**Finding the pressure that gives Mg2ZnO3 (Pmmm) the wanted minimum optical phonon frequency**

Here we search for the pressure that gives Mg2ZnO3 (Pmmm) a minimum optical phonon frequency of 131.4 cm⁻¹, within 0.4 cm⁻¹. Each run is a calculation with PBEsol in VASP. For this question, the runs are limited to 0, 1.5, 3, 4.5 and 6 GPa. Other settings cannot be computed here.

The first run, at 0 GPa, gives 122.5 cm⁻¹.

Here is what we know so far: the first run used the end of the range, and its value is too low. The remaining settings all lie on one side of it. Trying 3 GPa next, we get 127.0 cm⁻¹.

The linear estimate from the last two runs is about 5.9 GPa. The closest setting we can use is 6 GPa, which gives 131.4 cm⁻¹.

That is close enough to the target of 131.4 cm⁻¹, so the search stops here after three runs.